Biaxial strain in its plane as a control on the electron affinity of CdBr2 (single layer)

The task is to find the biaxial strain in its plane at which the electron affinity of CdBr2 (single layer) reaches 4.21 eV, within 0.01 eV, using PBE calculations in Quantum ESPRESSO 7.5. Only the settings -0.75, 0, +0.75 and +1.5 % were available for the runs.

A first run is made at 0 % and gives 4.10 eV. The result lies below the target. To find out which way to move, the next run is made at -0.75 %, which gives 4.04 eV. Linear estimation from the last two runs gives about +1.38 %. At +1.5 %, the closest setting available, the result is 4.21 eV. The run at +1.5 % gives 4.21 eV, which meets the target of 4.21 eV, after three runs in all.